# Worked exercise: searching films with (001) faces that contain oxygen for a given band gap

We are given 11 films with (001) faces that contain oxygen. We look for one whose band gap equals 1.855 eV to within 0.100 eV. Each candidate is calculated separately with PBEsol in Quantum ESPRESSO 7.5. The table lists the mean nearest-neighbour distance of each candidate. These values come from earlier calculations.

| candidate | crystal structure | film | mean nearest-neighbour distance (Å) |
|---|---|---|---|
| ScTaO4(001) | C2/m | 13.0 Å | 1.9301 |
| HfO2(001) | – | 8 Å, O at the surface | 1.9874 |
| Sr2PdO3(001) | Immm | 12.7 Å | 2.1679 |
| YNbO4(001) | P2_1 | 5.3 Å | 2.0116 |
| Ba2CuO3(001) | Immm | 6.5 Å | 2.1839 |
| Mg5Zn3Hg2O10(001) | – | 11 Å, Hg at the surface | 2.0941 |
| ScNbO4(001) | P2/c | 10.1 Å | 1.9156 |
| Mg5Zn3Cu2O10(001) | – | 11 Å, Cu at the surface | 2.1012 |
| TaInO4(001) | P2/c | 7.8 Å | 1.9342 |
| ZrTiO4(001) | C2/m | 19.4 Å | 1.9002 |
| Si5Se2O8(001) | – | 9 Å, Se at the surface | 1.6810 |

Earlier results give us a guide for films with (001) faces that contain oxygen. In them, the mean nearest-neighbour distance and the band gap mostly move in opposite directions. So a larger mean nearest-neighbour distance points to a smaller band gap. First we take ScNbO4(001). Its band gap is 3.076 eV. This is too high. So we choose a crystal with a larger mean nearest-neighbour distance: YNbO4(001), with 2.0116 Å. It gives 2.335 eV. From the last two points, a straight line predicts a mean nearest-neighbour distance of roughly 2.0738 Å. The nearest remaining crystal is Mg5Zn3Hg2O10(001), with 2.0941 Å. It yields 0.000 eV. Step one is to fix the range. By the search rule and the results so far, the mean nearest-neighbour distance of the wanted crystal lies between 2.0116 Å and 2.0941 Å. Step two is to compare the untried candidates with this range. No candidate falls within it. The closest result stays with YNbO4(001), at 2.335 eV.